## Solution: choosing the strain along [001] under uniaxial stress that gives Al2Ni4BiSb (Pm) its wanted uniaxial stress

For Al2Ni4BiSb (Pm), find the strain along [001] under uniaxial stress at which the uniaxial stress comes to −0.998 GPa within 0.100 GPa. Each run is a calculation with LDA in VASP. At settings other than -1, -0.5, +0.5 and +1 %, no runs are possible.

Run one is made at +0.5 % and gives 0.553 GPa. So far the result is too high, and more stretching needs more tensile stress. This points to −0.5 % as the next setting. It gives −0.495 GPa. From the last two runs, a linear estimate gives about −0.98 %. Of the settings available, −1 % is nearest: −1.003 GPa. Here the result meets the target of −0.998 GPa within the tolerance, and the search is finished.

Each run mentioned above appears in the following table, in the order it was made.

```
strain (%)	uniaxial stress (GPa)
0.5	0.553
-0.5	-0.495
-1	-1.003
```